This section searches for the thickness of a film with (110) faces that gives YMg (CsCl type) a mean nearest-neighbour distance of 3.265 Å, with a tolerance of 0.001 Å. All runs use SevenNet-0, as implemented in SevenNet. Calculations are available only at 8.1, 10.8, 13.4 and 16.1 Å.

The search begins at 13.4 Å, with a result of 3.263 Å. This is too low, and one run does not show in which direction to go, so a second run is made at 8.1 Å. It gives 3.247 Å. The change took the value away from the target, so 16.1 Å is tried next, with 3.265 Å. The result lies within the tolerance, so the search stops here.

The table below lists all runs described above, in the order in which they were performed.

\begin{tabular}{lr}
\hline
thickness (Å) & mean nearest-neighbour distance (Å) \\
\hline
13.4 & 3.263 \\
8.1 & 3.247 \\
16.1 & 3.265 \\
\hline
\end{tabular}